# Searching among point defects in crystals that contain germanium for a given substitution energy

Which of 11 point defects in crystals that contain germanium has a substitution energy of -0.8 eV, to within 0.1 eV? The substitution energy is calculated with PET-OMat-S in UPET, one candidate at a time.

The following table lists the change in volume per atom of the candidates, as found in earlier calculations.

| candidate | crystal structure | defect | change in volume (%) |
|---|---|---|---|
| Ge3N4 | Fd-3m | Sn-doped, cell of 28 atoms | 2.71 |
| K2GeAs2 | Ibam | Se-doped, cell of 30 atoms | 0.19 |
| Si2GeN4 | Pm | Ce-doped, cell of 42 atoms | 4.13 |
| LiGeB4 | Pmmm | Pb-doped, cell of 24 atoms | 10.48 |
| Zr2Ti2Si3Ge | Pm | Sb-doped, cell of 32 atoms | 2.03 |
| Si14GeSn | P-42m | As-doped, cell of 32 atoms | 0.41 |
| Si5Ge5C2 | Pm | Sb-doped, cell of 48 atoms | 5.25 |
| Si15Ge | Amm2 | B-doped, cell of 32 atoms | -2.55 |
| SiGe3Sn2N8 | Pm | Al-doped, cell of 28 atoms | -2.30 |
| TiPdGe | P-62m | Al-doped, cell of 27 atoms | 0.20 |
| LaNi2Ge2 | I4/mmm | Pt-doped, cell of 25 atoms | 1.38 |

For point defects in crystals that contain germanium, earlier results indicate that the substitution energy is mostly higher where the change in volume per atom is larger. We let this steer the search.

For the first candidate, Ce-doped Si2GeN4, we obtain a substitution energy of 1.6 eV. Too high, so a smaller change in volume per atom is wanted. We take Al-doped SiGe3Sn2N8 (-2.30 %), which yields -2.9 eV. The straight line through the last pair of results reaches the target at a change in volume per atom of about 0.70 %. We therefore take As-doped Si14GeSn, whose change in volume per atom is 0.41 %, and find 0.3 eV. Drawing a straight line through the two most recent results, we expect the target near a change in volume per atom of -0.52 %. The closest remaining candidate is Se-doped K2GeAs2, at 0.19 %, which yields -0.8 eV. That matches the target of -0.8 eV, so this crystal is the one sought.